There are 11 crystals that contain oxygen to choose from. The aim is a Sommerfeld coefficient of 1.312 mJ/(K²·mol of atoms), within 0.200 mJ/(K²·mol of atoms). Candidates are calculated one after the other with PBEsol+DMFT in w2dynamics. The crystal structures had been relaxed beforehand with r2SCAN. DMFT describes the paramagnet at 600 K.

The quasiparticle mass enhancement of each candidate is known from earlier calculations. The values are listed below.

```
candidate   structure  mass enhancement
TiTaPb2O6      P4/mmm               1.4
Ti3PO2          P-3m1               1.4
NbO2           rutile               1.2
ScNiO3           R-3c               2.7
Sr2LiRuO6        I4/m               1.3
Sr2CuO3          Immm               1.6
Zr5TiO6           P-6               1.1
K2HfRuO6        Fm-3m               2.0
Cu2PdPtO4        P2/m               2.1
Al3WMo2O12       C2/m               1.5
AlNi2Cu3O6       C2/m               1.9
```

For crystals that contain oxygen, earlier results indicate that the quasiparticle mass enhancement and the Sommerfeld coefficient tend to rise together. This informs which candidate to try.

1. The first candidate is Zr5TiO6. Its Sommerfeld coefficient comes out as 0.090 mJ/(K²·mol of atoms).
2. The value is too low. A larger quasiparticle mass enhancement is called for, so Al3WMo2O12 comes next (1.5). The result is 1.421 mJ/(K²·mol of atoms).

This crystal meets the requirement, and the search ends.